Screening crystals that contain zinc for a chosen formation energy

Which of these 9 crystals that contain zinc has a formation energy of -0.83 eV/atom, within 0.04 eV/atom? We calculate the formation energy one candidate at a time with MACE-MPA-0 in MACE.

For each candidate, the mean nearest-neighbour distance is already known from earlier calculations, as listed here.

| candidate | mean nearest-neighbour distance (Å) |
|---|---|
| Zn6CdO7 (R3m) | 2.012 |
| ZnCd2O3 (Immm) | 2.247 |
| MgZn4S5 (I-4) | 2.369 |
| MgZnSe2 (R-3m) | 2.702 |
| MgZn2S3 (Imm2) | 2.375 |
| MgZn2CdTe4 (P-4m2) | 2.737 |
| ZnSnTeC (R3m) | 2.227 |
| Zn4SiSnO8 (P2/m) | 1.939 |
| Zn3CdHg2O6 (Cm) | 2.073 |

We can use what is known for crystals that contain zinc. In earlier results, those with a larger mean nearest-neighbour distance mostly had a higher formation energy, so that is how we pick.

Starting with MgZn4S5, we get -0.93 eV/atom. Too low, which points to a larger mean nearest-neighbour distance. MgZnSe2, at 2.702 Å, gives -0.82 eV/atom. That matches the target -0.83 eV/atom within the tolerance, so this is the crystal we wanted.